Which pressure gives Ta2O5 (C2/c) a band gap of 5.04 eV, within 0.01 eV? Each run is an HSE06@PBE calculation in GPAW 26.7.0. All geometries come from a prior relaxation with r2SCAN. Only the settings 0, 2, 4 and 6 GPa are open for runs.

At 0 GPa the calculation gives 5.01 eV. The first run used a setting at one end of the available range, and its value came out too low. Only settings on one side remain, so the next run uses 2 GPa. It gives 5.06 eV. The search ends without a match. 0 GPa and 2 GPa are neighbours among the available settings, and their results bracket 5.04 eV without either falling within the tolerance. Closest is 2 GPa, with 5.06 eV. Linear interpolation puts the target at about 1.2 GPa.